Which of 8 crystals that contain zinc has a band gap of 1.94 eV, within 0.04 eV? To find out, the band gap is calculated with PBEsol+D3(BJ) in SIESTA for one candidate at a time. Geometries were taken from an earlier relaxation with r2SCAN. For every candidate the mean atomic mass is known in advance. The values are given below.

| candidate | structure | mean atomic mass (u) |
|---|---|---|
| ZnGeN2 | Pna2_1 | 42 |
| MgZnCd2O4 | Cmc2_1 | 47 |
| Mg3ZnTe2Se2 | C2 | 69 |
| ZnSiO3 | R3m | 28 |
| MgZnTeSe | Cc | 74 |
| Zn2TeSe | I-42d | 84 |
| ZnAlInO4 | Imma | 39 |
| MgZn3Te2Se2 | C2 | 79 |

Within crystals that contain zinc, earlier results show the band gap mostly falling as the mean atomic mass rises, so that a higher mean atomic mass points to a smaller band gap. This guides the selection.

1. A first calculation, for MgZnCd2O4, yields a band gap of 0.59 eV.
2. Below the target as it is, this result calls for a crystal with a lower mean atomic mass. The choice falls on ZnSiO3, with 28 u, which gives 2.25 eV.
3. Being too high, the value points to a higher mean atomic mass. Accordingly, ZnAlInO4 (39 u) is calculated next, giving 2.19 eV.
4. Above the target as it is, this result calls for a crystal with a higher mean atomic mass. The choice falls on ZnGeN2, with 42 u, which gives 1.96 eV.

Since this falls within the tolerance, the search is complete and this crystal is the answer.